Searching crystals of space group Cm that contain phosphorus for a given band gap

The goal: among 10 crystals of space group Cm that contain phosphorus, find a band gap of 0.87 eV. Within 0.05 eV is fine. The band gap comes from LAK, run in VASP 6.6.1, candidate by candidate.

Earlier calculations gave the volume per atom for every candidate. The table lists them.

```json
[
  {"candidate": "Ga4As3P", "volume per atom (Å³)": 23.170},
  {"candidate": "AlGaIn4P6", "volume per atom (Å³)": 24.641},
  {"candidate": "InP2N3", "volume per atom (Å³)": 14.665},
  {"candidate": "Al3GaSb3P", "volume per atom (Å³)": 27.975},
  {"candidate": "In4As3P", "volume per atom (Å³)": 29.138},
  {"candidate": "Al4SbP3", "volume per atom (Å³)": 22.949},
  {"candidate": "AlGaIn4As2P4", "volume per atom (Å³)": 25.630},
  {"candidate": "In2AsP", "volume per atom (Å³)": 28.323},
  {"candidate": "In4SbAs2P", "volume per atom (Å³)": 30.948},
  {"candidate": "Al4As3P", "volume per atom (Å³)": 22.820}
]
```

Earlier results for crystals of space group Cm that contain phosphorus show a pattern. Those with a larger volume per atom mostly have a smaller band gap. We use that to pick the next candidate.

First candidate: AlGaIn4P6. Result: 1.73 eV. Above target. Next is In4SbAs2P, whose volume per atom is larger, at 30.948 Å³. We get 0.00 eV. Draw a straight line through the last two results. Target at a volume per atom of about 27.776 Å³. So we take Al3GaSb3P, whose volume per atom is 27.975 Å³. That gives 0.85 eV. That matches 0.87 eV. This is the one. It took three runs.